## Adjusting pressure to obtain a given density for Al12CuIr3 (Pmm2)

This section determines the pressure at which Al12CuIr3 (Pmm2) attains a density of 6.79 g/cm³, within 0.04 g/cm³, using PBE calculations carried out in VASP 6.6.1. Calculations are available at 0, 2.5, 5 and 10 GPa and at no other settings.

A first calculation is made at 0 GPa and returns 6.42 g/cm³. With the current result too low, the next step follows from the fact that pressure raises the density. That step is 2.5 GPa, and its value is 6.54 g/cm³. A straight line through the last two runs reaches the target at about 7.7 GPa. The nearest available setting is 10 GPa, which gives 6.86 g/cm³. Bracketed by the runs at 2.5 GPa and 10 GPa, the target is to be sought between these settings. A run at 5 GPa gives 6.65 g/cm³. Although the results for the neighbouring settings 5 GPa and 10 GPa enclose the target of 6.79 g/cm³, both remain outside the tolerance. The best of them is 10 GPa, which gives 6.86 g/cm³. By linear interpolation the target would be reached at about 8.3 GPa.